We're looking through 12 crystals of space group P4/nmm for a Young's modulus of 56.9 GPa, with a tolerance of 8.0 GPa. The Young's modulus of each candidate is calculated with MACE-MPA-0 in MACE as we go.

Here is the volume per atom for every candidate, taken from earlier calculations:

| candidate | volume per atom (Å³) |
|---|---|
| KCeTiO4 | 14.5 |
| NbPO5 | 12.8 |
| CoPd2IrGe2 | 15.1 |
| HfNiGe | 15.8 |
| NiRu2 | 13.1 |
| In2SbAs | 26.1 |
| Li2CeP2 | 17.1 |
| GdAuSb2 | 24.8 |
| NbCr2WN2 | 11.0 |
| LaYH2O2 | 14.0 |
| CaGeBP | 18.6 |
| ZrPtGe2 | 17.7 |

Earlier results for crystals of space group P4/nmm show that those with a larger volume per atom mostly have a lower Young's modulus, so we use that to choose. Starting with NbCr2WN2, we get a Young's modulus of 267.1 GPa. That is too high, so a crystal with a larger volume per atom comes next: CaGeBP, with a volume per atom of 18.6 Å³. It gives 55.9 GPa. So the search is over, since this crystal is the one being looked for.